# On the choice of strain along [100] under uniaxial stress that gives Nb2AsP (Imm2) a desired volume per atom

This section follows a search for the strain along [100] under uniaxial stress that gives Nb2AsP (Imm2) a volume per atom of 16.54 Å³, within 0.01 Å³, the volume per atom being calculated with MACE-MPA-0 in MACE 0.3.16. The search is confined to the settings -1, -0.5, 0, +0.5 and +1 %, since these are the only ones at which a run can be made.

Starting at 0 %, one obtains 16.50 Å³. It is known that stretching a crystal usually gives it more volume. With the current value too low, this fixes the side on which the search must continue, and the run with +1 % returned 16.57 Å³. A straight line through the last two runs reaches the target at about +0.57 %. The nearest available setting is +0.5 %, which gives 16.53 Å³. That is close enough to 16.54 Å³, so no further run is needed.